**Matching a required ionisation energy of SiC (wurtzite) through the thickness of a hydrogen-capped film with (10-10) faces**

The aim of this part was to find the thickness of a hydrogen-capped film with (10-10) faces at which the ionisation energy of SiC (wurtzite) reached 4.92 eV, within 0.01 eV. To answer this, calculations were run with PBEsol in VASP. The only settings at which runs could be carried out were 5.3, 8, 10.7 and 13.3 Å.

At 8 Å, the first calculation gave 4.97 eV. The value was above the target. Since one run could not show the direction, a second run was made at 5.3 Å, which gave 5.05 eV. The direction was wrong. A run on the other side, at 13.3 Å, gave 4.92 eV. As this was close enough to 4.92 eV, the search was finished.